I looked for the biaxial strain in the (001) plane at which the minimum direct gap of YbSe (rock salt) hits 2.553 eV (tolerance 0.005 eV), using PBEsol in VASP. Runs are only available at 0, +1, +2 and +3 %.

I started at 0 % and got 2.516 eV.

+2 % comes next, because the first run sat at the limit of the settings and fell short, leaving only one side. It gives 2.592 eV.

A linear estimate from the last two runs points to about +1.0 %, so I ran the nearest setting, +1 %: 2.555 eV.

This is within the tolerance, and the search is done.